The Fermi velocity of FeCo2Pt (Pmm2) is to be brought to 2.59 ×10⁵ m/s, within 0.01 ×10⁵ m/s, by choosing the strain along [010] under uniaxial stress. LDA (VWN) calculations in FLEUR are used. Structure relaxation was done earlier, with PBEsol. Runs can be made at 0, +0.8, +1.6 and +2.4 % only.

The search starts at 0 %. This gives 2.52 ×10⁵ m/s.

A result that is too low at an extreme setting leaves settings on one side only. The search therefore continued with +0.8 %. This run gave 2.56 ×10⁵ m/s.

By a linear estimate, the target lies at about +1.40 %. The run is made at +1.6 %, the nearest possible setting. It yields 2.59 ×10⁵ m/s.

The value is within the tolerance of the target, so the search stopped.